Selecting from films that contain arsenic by ionisation energy

I wanted to find which of 9 films that contain arsenic has an ionisation energy of 5.477 eV, within 0.010 eV, calculating the ionisation energy for one candidate at a time with PBEsol in Quantum ESPRESSO.

Earlier calculations provide the band gap for all candidates. I list them here.

```
candidate         crystal structure                   film  band gap (eV)
Ga3In2As3P2(010)               Imm2                  4.1 Å          1.130
Al5Sb4As(11-20)                 R3m                  4.3 Å          1.445
KSnAs(10-10)                 P6_3mc                  7.1 Å          0.442
In5As3P2(11-20)                 R3m                  4.2 Å          1.575
Al5AsP2N2(11-20)                R3m                  3.6 Å          1.827
GaAs(10-10)                wurtzite                  3.5 Å          1.691
Al2In3As5(100)                 Imm2                  6.3 Å          0.440
Al6AsP4N(100)                     –  8 Å, N at the surface          1.258
AlGa2As2P(11-20)               P3m1                  5.9 Å          0.238
```

I guide the choice by a trend seen in earlier results for films that contain arsenic: those with a larger band gap mostly have a higher ionisation energy.

1. Starting candidate: Al5Sb4As(11-20), result 5.246 eV.
2. The result is below the target. Next came GaAs(10-10), with a larger band gap of 1.691 eV, which gave 5.296 eV.
3. Since the value falls short of the target, I took Al5AsP2N2(11-20), whose band gap is larger at 1.827 eV. The result was 5.483 eV.

This crystal is the one I was looking for.